Among 10 crystals that contain boron, one with a minimum direct gap of 2.79 eV within 0.10 eV is sought. LDA calculations in CP2K treat one candidate at a time.

Earlier calculations give the volume per atom of each candidate, listed below.

```
candidate  structure  volume per atom (Å³)
B3SbO6            C2                10.637
AlB3As2N2       Pmm2                12.986
AlBN2         Pmn2_1                 7.790
AlGaBN3         P3m1                 9.061
GaB2N3          C2/m                10.271
AlBP2           P3m1                15.439
BP               R3m                15.379
BSbN2          P-3m1                13.723
GaInBP3         Imm2                18.132
B4SbAsP2        Pmm2                13.174
```

Among crystals that contain boron, a larger volume per atom has mostly gone with a smaller minimum direct gap in earlier results. The choice of the next candidate relies on this, within crystals that contain boron only. BP comes first and gives 0.78 eV. The next candidate, B3SbO6, has a smaller volume per atom of 10.637 Å³ and gives 4.24 eV. By linear estimate from the last two results, the target lies near a volume per atom of 12.624 Å³. The closest remaining candidate, AlB3As2N2 at 12.986 Å³, gives 0.98 eV. The search did not find the wanted crystal. Its volume per atom should fall between 10.637 Å³ and 12.986 Å³, going by the rule followed and the results from three runs. No candidate left untried lies in that interval. The closest result was for B3SbO6, with 4.24 eV.